The objective is a band gap of 4.26 eV for SiGeN2O (P2_1), to within 0.01 eV, by adjusting the thickness of a film with (001) faces. Each run is an HSE06 calculation in VASP. Structural relaxation was carried out in advance with PBEsol, not with the method used for the values reported here. Only the following settings can be evaluated: 4.8, 9.6, 14.4 and 19.2 Å.

At 19.2 Å, the initial run gives 4.28 eV. The first run used the setting at one end of the available range, and its result was too high. Only settings on one side therefore remain, and the next run uses 14.4 Å. It gives 4.25 eV. The result is close enough to the target, and the search stops after two runs.